This section searches for the biaxial strain in the (0001) plane that brings the density of Al3P2N (P3m1) to 2.77 g/cm³, within 0.01 g/cm³. All runs use LDA in CP2K. The calculations are possible at -3, -1.5, 0, +1.5 and +3 % and at no other setting.

The search starts at 0 %, where the result is 2.64 g/cm³. The current value is too low, and stretching a crystal usually lowers its density. The next setting is therefore −3 %. It returns 2.77 g/cm³. Since the value is within the tolerance, the search ends.